# Screening crystals of space group P4/mmm that contain nitrogen for a target density

This search covers 13 crystals of space group P4/mmm that contain nitrogen, and the aim is a density of 6.2 g/cm³ within 0.1 g/cm³. Candidates are calculated one by one with PBE in VASP.

For every candidate, the known mean atomic mass is given in the following table.

| candidate | mean atomic mass (u) |
|---|---|
| ScAl3N4 | 23 |
| La6N | 121 |
| CrAl3N4 | 24 |
| Ba2NF | 77 |
| TaRhN2 | 78 |
| Ca2Ge2N | 48 |
| ZrZnN | 57 |
| Ni2N | 44 |
| LiGeN | 31 |
| Rb3N2 | 57 |
| GaIn3SbN | 92 |
| GdAl2N3 | 42 |
| In2SbN3 | 66 |

Guiding the choice is a trend seen in earlier results for crystals of space group P4/mmm that contain nitrogen, where a higher mean atomic mass mostly goes with a higher density.

1. Starting with CrAl3N4, the calculation gives 4.5 g/cm³.
2. Since the result is below the target, the next candidate has a higher mean atomic mass. The choice is Ni2N (44 u), which gives 6.2 g/cm³.

Its value matches the target of 6.2 g/cm³ within the tolerance, so the search ends here.